**Picking one of the crystals that contain molybdenum by its Fermi velocity**

The goal is a Fermi velocity of 7.3 ×10⁵ m/s, within 0.2 ×10⁵ m/s, among 11 crystals that contain molybdenum. The candidates are calculated one by one with LDA in SIESTA 5.4.2. The geometries were taken from an earlier relaxation with PBEsol.

The mean atomic mass is already known for every candidate and is listed below.

| candidate | mean atomic mass (u) |
|---|---|
| MnMo (Cmmm) | 75.4 |
| W2Mo (CdI2 type) | 154.5 |
| NiPtMo (Imm2) | 116.6 |
| WMoC2 (Pmm2) | 76.0 |
| Ni2CuMo (Heusler) | 69.2 |
| CoMoSi (half-Heusler) | 61.0 |
| TaMo2 (P-3m1) | 124.3 |
| VMoN2 (R-3m) | 43.7 |
| ZrMoN2 (P-6m2) | 53.8 |
| VMoN2 (P4/mmm) | 43.7 |
| CoRu2Mo (P-6m2) | 89.3 |

To pick candidates, we rely on what earlier results for crystals that contain molybdenum show: those with a higher mean atomic mass mostly also have a higher Fermi velocity. The first candidate is CoRu2Mo, and its Fermi velocity comes out as 3.5 ×10⁵ m/s. Below target. A candidate with a higher mean atomic mass is taken: W2Mo, mean atomic mass = 154.5 u, giving 8.0 ×10⁵ m/s. The target lies below this value. The next crystal should have a lower mean atomic mass, and TaMo2, at 124.3 u, is chosen. Its result is 7.4 ×10⁵ m/s. That matches the target of 7.3 ×10⁵ m/s closely enough, and this crystal is the one the search was after.